I want to find the pressure at which ZnO (zinc blende) has a minimum direct gap of 0.821 eV, within 0.005 eV. For this, I run revPBE+D3(BJ) calculations in CP2K. The geometries had been relaxed with PBEsol before I ran these calculations. The protocol allows runs at 0, 3, 6, 9 and 12 GPa and at no other settings.

I start at 0 GPa. The result is 0.792 eV. Because the starting setting was already at the edge of the range and its result was too low, the search can only move in one direction. I take 3 GPa and obtain 0.820 eV. That meets the target of 0.821 eV within the tolerance, and the search ends after two runs.